## Screening crystals of space group C2/m for a chosen Fermi velocity

Question: which of the 13 crystals of space group C2/m has a Fermi velocity of 6.639 ×10⁵ m/s, within 0.200 ×10⁵ m/s? I calculate the Fermi velocity with PBE in SIESTA 5.4.2, one candidate at a time. For each candidate the mean nearest-neighbour distance is already known from earlier calculations, as follows.

```
candidate,mean nearest-neighbour distance (Å)
CoRhIr2,2.65
Co2IrRu,2.59
InAuS2,2.64
FePd3,2.69
FeCo3,2.48
Te,3.13
V2H,1.80
MnFe3,2.44
Na,3.71
FeNi3,2.49
GaAuS2,2.51
RhIr3,2.72
CoPt2Rh,2.70
```

Earlier results for crystals of space group C2/m show that those with a larger mean nearest-neighbour distance mostly have a higher Fermi velocity. I use this to choose the next candidate. The first crystal I calculate is CoPt2Rh, with a Fermi velocity of 3.045 ×10⁵ m/s. Too low. I switch to a larger mean nearest-neighbour distance, choosing Te at 3.13 Å: 6.578 ×10⁵ m/s. This crystal meets the target of 6.639 ×10⁵ m/s, and the search is over.